For BaTaO3 (cubic perovskite), the biaxial strain in the (111) plane giving an in-plane stress of 5.82 GPa within 0.60 GPa is searched for, using r2SCAN+rVV10 as implemented in VASP. The settings considered here are restricted to -2, -1, +1 and +2 %.

An initial run is made at -2 % and results in -6.57 GPa. It is known that more stretching needs more tensile stress. With the current value too low, the calculation was therefore repeated at +1 %, which yielded 3.08 GPa. A linear estimate from the last two runs places the target near +1.9 %. The closest setting available is +2 %, and it yields 6.08 GPa. The target of 5.82 GPa is thus reached at +2 %, with 6.08 GPa.